### Finding the share of Ge replaced by Si that gives HfRhGe (P-62m) its target formation energy

The question for HfRhGe (P-62m) is at which share of Ge replaced by Si its formation energy reaches -0.98 eV/atom, within 0.01 eV/atom. We answer it with PBEsol calculations in Quantum ESPRESSO. Keep in mind that the calculations can only be done at 0, 33.3, 66.7 and 100 %.

At 66.7 %, the first result is -1.05 eV/atom.

That is too low, and one run does not show which way to move, so the second run goes at 33.3 %. It gives -0.98 eV/atom.

This one is within tolerance. 33.3 % gives -0.98 eV/atom against a target of -0.98 eV/atom, found in two runs.